Among 8 crystals of three elements, one with a maximum zone-centre phonon frequency without LO shift of 425.40 cm⁻¹ to within 10.00 cm⁻¹ is sought. Candidates are calculated one after another, using PBE in VASP. The candidates and their known mean atomic mass are listed below.

| candidate | structure | mean atomic mass (u) |
|---|---|---|
| Ba2I2O | Cmmm | 108.89 |
| InCuAu2 | P4/mmm | 143.08 |
| Sn4PbSe5 | I4/mmm | 107.69 |
| Ag2AuSn | Heusler | 132.85 |
| Sc3GaC | Pm-3m | 43.32 |
| CdCoO2 | P4/mmm | 50.84 |
| Ga2SbAs | R3m | 84.03 |
| LiGaO2 | P4/mmm | 27.17 |

For crystals of three elements, earlier results indicate that the maximum zone-centre phonon frequency without LO shift is mostly lower where the mean atomic mass is higher. This trend is used to select the next candidate.

Starting with Ba2I2O, the calculated maximum zone-centre phonon frequency without LO shift is 316.06 cm⁻¹.

Since the value falls short of the target, the search moves to a lower mean atomic mass and takes Ga2SbAs (84.03 u). Its result is 238.73 cm⁻¹.

For Ga2SbAs, the result departs from the target instead of approaching it. This indicates that the mean atomic mass does not account for everything. The search continues nonetheless. As the result lies below the target, Sc3GaC is chosen next for its lower mean atomic mass of 43.32 u. It yields 466.31 cm⁻¹.

A straight line through the last two results places the target at a mean atomic mass of about 50.64 u. Of the remaining candidates, CdCoO2 comes closest, at 50.84 u, and gives 431.92 cm⁻¹.

This meets the target within the tolerance, and the crystal sought is thus identified.